The question here is at which pressure the minimum direct gap of K2SnPbBr6 (P4/mmm) comes to 1.07 eV, to within 0.02 eV. Calculations with LAK in VASP 6.6.1 are used to find it. Before these calculations, the structures were relaxed with a different method, PBE. The settings open to us are limited to 0, 0.5, 1 and 2 GPa, so only these can be considered.

We start with 0 GPa and obtain 1.50 eV. Too high at the first, end-of-range setting. That leaves settings on one side only. The next, 1 GPa, gives 1.28 eV. If we draw a straight line through the last two results, it meets the target near 1.95 GPa. We therefore run at 2 GPa, the closest available setting, and obtain 1.07 eV. This value is close enough to the target, so the search is finished.